Matching a wanted bulk modulus within crystals that contain magnesium: a computational search

This search covers 12 crystals that contain magnesium and targets a bulk modulus of 66 GPa within 4 GPa. The bulk modulus is calculated for each candidate in turn, with SevenNet-l3i5 in SevenNet 0.13.0. Earlier calculations give the mean nearest-neighbour distance of each candidate, listed below.

```
candidate     structure  mean nearest-neighbour distance (Å)
Mg7Te2Se2S3        Imm2                                2.553
SrMg          CsCl type                                3.629
Mg8ZnCdO10         R-3m                                2.140
MgZn4Se5            R3m                                2.492
Mg2Ge3O8         P6_3mc                                1.935
Mg3ZnO4           Pm-3m                                2.139
MgZnCdS2O        Cmc2_1                                2.246
Mg2TiGeO6          C2/m                                1.962
Mg2ZrHfO6        P4/mmm                                2.213
MgZnSiO4     I2_12_12_1                                1.750
MgZn2Cd3O6           Cm                                2.072
Mg5Zn2O7         I4/mmm                                2.133
```

For crystals that contain magnesium, earlier results suggest that the bulk modulus is mostly lower where the mean nearest-neighbour distance is larger, and the search follows this trend.

Our first calculation, for Mg8ZnCdO10, yields 146 GPa.

The value is above the target. The next candidate should have a larger mean nearest-neighbour distance. MgZn4Se5 has 2.492 Å, and it gives 54 GPa.

Since the value falls short, we try MgZnCdS2O, whose mean nearest-neighbour distance is smaller at 2.246 Å. It gives 64 GPa.

With this result the crystal meets the target of 66 GPa, and we stop after three runs.